Which of 11 crystals of space group Fm-3m that contain fluorine attains a band gap of 6.79 eV, within a tolerance of 0.20 eV? Candidates are calculated in turn, at the mBJ level in VASP. The calculations start from structures that had been relaxed with PBE. The table below gives the mean atomic mass of each candidate, which is known in advance.

```
candidate  mean atomic mass (u)
Cs2GaAgF6                  55.7
Cs2TlBiF6                  79.3
SbF3                       44.7
Cs2NaGaF6                  47.3
Cs2RbGaF6                  53.5
CsRbCd2F6                  55.7
YF3                        36.5
Cs2KGaF6                   48.9
BiF3                       66.5
KNaZn2F6                   30.7
Cs2GaTlF6                  65.4
```

Which candidate to try is decided with reference to crystals of space group Fm-3m that contain fluorine, for which earlier work shows that a higher mean atomic mass is mostly accompanied by a smaller band gap.

1. First in line is Cs2TlBiF6, with a calculated band gap of 4.25 eV.
2. To raise the result, a candidate with a lower mean atomic mass is needed, and Cs2GaAgF6 (55.7 u) is calculated next, giving 4.83 eV.
3. Being too low, the result points towards a lower mean atomic mass. The choice falls on YF3 (36.5 u), which gives 6.80 eV.

As the value lies within the tolerance of the target, this crystal is the one sought, found after three runs.